### Finding a crystal with a chosen Debye temperature among crystals that contain phosphorus

The task is to find a crystal among 10 crystals that contain phosphorus whose Debye temperature is 1446.84 K. A deviation of 50.00 K is allowed. We calculate one candidate after another with AM05 in VASP 6.6.1. The mean atomic mass is already known for each candidate. The table lists it.

| candidate | mean atomic mass (u) |
|---|---|
| Ca3Ag3AsP2 (P-62m) | 65 |
| B3PN2 (Imm2) | 15 |
| In3Sb2P (Imm2) | 103 |
| In4Sb3P (P-43m) | 107 |
| TiPN3 (Amm2) | 24 |
| GaP (wurtzite) | 50 |
| B3PN2 (I-4m2) | 15 |
| HfPN3 (Amm2) | 50 |
| LaP (rock salt) | 85 |
| TiP (rock salt) | 39 |

We know something about crystals that contain phosphorus from earlier results. When their mean atomic mass rises, their Debye temperature mostly falls. So a candidate with a higher mean atomic mass likely has a lower Debye temperature. We begin with In4Sb3P, which gives 214.12 K. The last result is too low. We therefore try B3PN2 (I-4m2), whose mean atomic mass of 15 u is lower. This gives 1452.00 K. The tolerance is met. We have found the crystal we were looking for.